Here is how I looked for the share of Ca replaced by Sr that brings the Debye temperature of Ca3AsBr3 (Pm-3m) to 233 K, within 3 K. All runs used r2SCAN in VASP 6.6.1. The setup allows runs at 0, 33.3, 66.7 and 100 %, but not at any other setting.

The first run, at 33.3 %, gave 266 K.

Since the value was too high and a single run gives no direction, I tried 0 % next and got 289 K.

Drawing a straight line through the last two results puts the target near 81 %, so I went to the closest setting, 66.7 %, and got 248 K.

A linear estimate from the last two runs gives about 91 %. Running at 100 %, the nearest setting available, gave 233 K.

Since that falls inside the tolerance, no further runs were needed. In total it took four runs.